A target band gap among crystals that contain sulfur

Calculations with PBE+D3(BJ) in GPAW are run on one candidate at a time to find which of 11 crystals that contain sulfur has a band gap of 0.57 eV, within 0.05 eV. The table sets out the volume per atom of every candidate, as known from earlier calculations.

```
candidate   structure  volume per atom (Å³)
MgCdSeS          P3m1                  25.3
ZrHf2TeS5          Cm                  23.2
GaIn2S4          P3m1                  23.9
SnSeS              P1                  24.0
HfS2            I-42d                  27.2
Hf3TeS5            R3                  23.3
NbWSeS3          Pmm2                  18.6
HgSnS3            R-3                  22.6
VSnSe3S            Pm                  21.9
Mo4Te2Se5S         Pm                  20.4
Mo2SeS3          P3m1                  17.8
```

Among crystals that contain sulfur, a larger volume per atom has mostly gone with a larger band gap in earlier results. The choice follows this.

The search starts with VSnSe3S, which gives 0.00 eV.

That is too low. The next candidate has a larger volume per atom: SnSeS (24.0 Å³), which gives 0.73 eV.

Drawing a straight line through the last two points gives a volume per atom of roughly 23.5 Å³. Nearest among the rest is Hf3TeS5 (23.3 Å³), yielding 0.59 eV.

The result is close enough to the target, and the search among crystals stops here.